# Finding the biaxial strain in the (001) plane that gives Ga3InO6 (Cm) a target density

Goal of this workflow: a density of 5.62 g/cm³ (within 0.02 g/cm³) for Ga3InO6 (Cm), reached by adjusting the biaxial strain in the (001) plane. Each run is a SevenNet-0 calculation in SevenNet 0.13.0. The settings available for a run are 0, +1.5, +3 and +4.5 %, and nothing in between.

Our first setting is 0 %, which gives 5.86 g/cm³. The current result is too high. It is known that stretching a crystal usually lowers its density, so the search continues with +3 %. This gives 5.63 g/cm³. That is close enough to 5.62 g/cm³, and the search ends after two runs.